Runs with PBE in GPAW are used to locate the biaxial strain in the (0001) plane at which the mean nearest-neighbour distance of Si2Ge3C (P3m1) equals 2.2105 Å, within 0.0007 Å. Available settings for the runs: -1.5, -1, -0.5 and 0 %. No other values can be run.

First run at 0 %: 2.2151 Å.

Value too high at this point. Because stretching a crystal usually moves its atoms apart, the correction points toward -0.5 %. Run at -0.5 %: 2.2107 Å.

The target was 2.2105 Å, and this result is within tolerance. Done.